## Finding a crystal with a target elastic constant C33 among crystals of space group P3m1

Out of 11 crystals of space group P3m1, which has an elastic constant C33 of 78.0 GPa, within 6.0 GPa? I computed candidates one after another with MACE-MPA-0 in MACE.

The mean nearest-neighbour distance of every candidate is already known from previous calculations:

```
candidate,mean nearest-neighbour distance (Å)
Ge3Sn2C,2.31
Rb2KTa3O9,2.13
TaW2Mo3C6,2.19
Mg3Te2Se,2.70
Al2GaCu2,2.47
In4Ni3Cu3Ag2,2.62
CoNi2Pd3Si3,2.33
Mg2Cd2SeS3,2.53
SrCeO3,2.31
Si5Ge5Pb2,2.47
InAgSO,2.35
```

Among crystals of space group P3m1, those with a larger mean nearest-neighbour distance have mostly had a lower elastic constant C33 in earlier results. That guides which candidate to try. First candidate Ge3Sn2C, result 121.8 GPa. Too high. A larger mean nearest-neighbour distance should help, so InAgSO (2.35 Å) comes next and yields 101.1 GPa. Since the value is too high, the next candidate is Al2GaCu2, whose mean nearest-neighbour distance is larger (2.47 Å). Result: 186.9 GPa. Al2GaCu2 breaks the rule of thumb and moves away from the target. The mean nearest-neighbour distance isn't everything. Since the value is too high, the next candidate is Mg2Cd2SeS3, whose mean nearest-neighbour distance is larger (2.53 Å). Result: 78.6 GPa. This crystal fits, so the search stops.